### Locating a crystal with a given volume per atom among crystals that contain barium

The search is among 11 crystals that contain barium. The target is a volume per atom of 14.5 Å³, within 0.6 Å³. Calculations are made singly, with PBE in GPAW 26.7.0.

The mean atomic mass of each candidate is available beforehand. It is shown here.

| candidate | mean atomic mass (u) |
|---|---|
| BaZrSnPbO6 (F-43m) | 65 |
| Ba2NaLiPd2H6 (P-3m1) | 44 |
| Ba2TiNbO6 (P4/mmm) | 51 |
| BaLiAs (P-6m2) | 73 |
| Ba2AlPSe6 (P4/mmm) | 81 |
| BaAlGe (P-6m2) | 79 |
| BaVSe3 (P6_3/mmc) | 85 |
| Ba3Mg2ZnB3O9F3 (R3) | 36 |
| Ba2TaBiO6 (R-3) | 76 |
| Ba2ZnSeO6 (Fm-3m) | 52 |
| Ba3Ca2Bi3 (P-4m2) | 140 |

For crystals that contain barium, earlier results indicate that mean atomic mass and volume per atom mostly rise together. The candidates are chosen with this in mind.

The search begins with Ba2ZnSeO6. It gives 13.2 Å³.

The value is too low. The next candidate, BaZrSnPbO6, has a higher mean atomic mass (65 u). For it, 14.5 Å³ is obtained.

With this crystal, the search is complete after two runs.